Which of the crystals that contain silicon reaches a target density

Candidates from a set of 11 crystals that contain silicon are calculated one at a time with optB88-vdW in SIESTA, until one shows a density of 6.17 g/cm³ within 0.10 g/cm³.

Each candidate's mean atomic mass, known in advance, appears in the table below.

<table>
<tr><th>candidate</th><th>structure</th><th>mean atomic mass (u)</th></tr>
<tr><td>Si5C3</td><td>P-43m</td><td>22</td></tr>
<tr><td>NiPdPtSi6</td><td>Imm2</td><td>59</td></tr>
<tr><td>Si3Sn</td><td>P2_1/m</td><td>51</td></tr>
<tr><td>TiSiO4</td><td>Cmmm</td><td>23</td></tr>
<tr><td>NiRu3Si8</td><td>Pm-3m</td><td>49</td></tr>
<tr><td>NiSi</td><td>Pmmn</td><td>43</td></tr>
<tr><td>CuSiP2</td><td>I-42d</td><td>38</td></tr>
<tr><td>TiSiSn2O8</td><td>C2/m</td><td>37</td></tr>
<tr><td>OsSi</td><td>CsCl type</td><td>109</td></tr>
<tr><td>Ni3RuSi8</td><td>Pm-3m</td><td>42</td></tr>
<tr><td>FeSi</td><td>P2_13</td><td>42</td></tr>
</table>

We rely on earlier results for crystals that contain silicon, in which a higher mean atomic mass mostly accompanies a higher density, to select among the candidates.

1. We start with NiSi, whose density comes out at 6.02 g/cm³.
2. Since the result is too low, the next candidate has a higher mean atomic mass. For NiRu3Si8 (49 u), we obtain 5.32 g/cm³.
3. Contrary to the rule of thumb, NiRu3Si8 lands further from the target, which shows that mean atomic mass is not all that counts. The search goes on. Being below the target, this points to a crystal with a higher mean atomic mass, and Si3Sn, at 51 u, yields 3.48 g/cm³.
4. For Si3Sn, the value departs from the target instead of approaching it, so mean atomic mass only partly guides the choice. We proceed with further candidates. Being below the target, this points to a crystal with a higher mean atomic mass, and NiPdPtSi6, at 59 u, yields 6.14 g/cm³.

This crystal meets the requirement, and no further candidates need checking.